We are given 10 crystals that contain fluorine and need one with a minimum direct gap of 10.15 eV, to within 0.20 eV. Candidates are calculated one by one using PBE0@PBE in GPAW. The crystal structures used here had previously been relaxed with PBE.

For every candidate, the mean atomic mass is known in advance:

| candidate | structure | mean atomic mass (u) |
|---|---|---|
| BaF2 | Pnma | 58 |
| BaF2 | fluorite | 58 |
| MgF2 | Pbcn | 21 |
| MgZnF4 | Cmmm | 28 |
| Ca2PbF6 | P-3m1 | 45 |
| Cs4PdPtF12 | R-3m | 59 |
| Cs4HBr2F | Cmmm | 89 |
| CaCdF4 | P4/mmm | 38 |
| CaMgF4 | P4/mmm | 23 |
| CaHgI2F2 | R-3m | 89 |

To guide the choice, we use a trend from earlier results for crystals that contain fluorine: those with a higher mean atomic mass mostly have a smaller minimum direct gap. A first calculation on CaHgI2F2 returns 4.75 eV. As the value falls short of the target, the next candidate should have a lower mean atomic mass. This is MgZnF4, at 28 u, which gives 8.25 eV. To bring the value up, the next candidate has a lower mean atomic mass: MgF2 (21 u). It returns 10.07 eV. Here we have found the crystal in question, and no further run is needed.